Workflow record: in-plane stress of SnSiO4 (C2) controlled by biaxial strain in the (100) plane

At which biaxial strain in the (100) plane would the in-plane stress of SnSiO4 (C2) come to -0.887 GPa, within 0.200 GPa? This was determined by PBE calculations in VASP 6.6.1. The workflow allowed runs at -3, -1.5, +1.5 and +3 % and at no other settings.

At +3 %, the first run gave 1.591 GPa.

Because more stretching needs more tensile stress, a result that was too high indicated which side to search next. The workflow ran -1.5 % and obtained -0.767 GPa.

The tolerance was met at this point, and the search ended.